Which of 13 crystals that contain zinc has a band gap of 1.7 eV, within 0.1 eV? The band gap is calculated for one candidate at a time with r2SCAN+D4 in VASP 6.6.1. The crystal structures had been relaxed beforehand with PBEsol.

Known values of mean atomic mass for the candidates:

| candidate | mean atomic mass (u) |
|---|---|
| ZnCd2O3 (P-3m1) | 56.37 |
| CaZnCd2O4 (Amm2) | 49.28 |
| Mg2ZnCdO4 (P4mm) | 36.30 |
| MgZnO2 (R-3m) | 30.42 |
| MgZn3O4 (P3m1) | 35.56 |
| ZnCd2CuO4 (Amm2) | 52.22 |
| Zn2Cd3TeSeS3 (P1) | 77.07 |
| LaZn3Si2 (P6/mmm) | 65.20 |
| ZnO (wurtzite) | 40.69 |
| Zn5SeS4 (R3m) | 53.41 |
| ZnCdC2O6 (R32) | 29.78 |
| SrZn2Sb2 (P-3m1) | 92.38 |
| Zn2Cd5Se6S (R3m) | 85.62 |

For crystals that contain zinc, previous results link a higher mean atomic mass to a smaller band gap in most cases, which informs the next choice.

First calculated: CaZnCd2O4, at 1.0 eV. Too low. The next choice is Mg2ZnCdO4, whose mean atomic mass is lower at 36.30 u. It yields 1.2 eV. The value is below the target, so ZnCdC2O6 comes next. Its mean atomic mass, 29.78 u, is lower, and its result is 3.9 eV. A linear estimate from the last two results gives a mean atomic mass of about 35.09 u. The closest remaining candidate is MgZn3O4 (35.56 u), which yields 1.7 eV. This crystal meets the criterion, so no further candidates are checked.